Suppose we need RbAlPBr (Cc) with a volume per atom of 31.63 Å³, within 0.02 Å³. Which biaxial strain in the (100) plane achieves this? Calculations with PBEsol in GPAW will tell. Calculations are available only at the following settings: 0, +0.5, +1 and +1.5 %.

The first run, at 0 %, gives 31.15 Å³. Recall that stretching a crystal usually gives it more volume. The value so far being too low, the next run takes +1 %, and the result is 31.48 Å³. Drawing a straight line through the last two points gives an estimate of about +1.45 %. We run the nearest setting, +1.5 %, and get 31.64 Å³. With this result inside the tolerance, the search ends after three runs.

The table below lists every run described above, in the order in which it was made.

```
strain (%)  volume per atom (Å³)
0                          31.15
1                          31.48
1.5                        31.64
```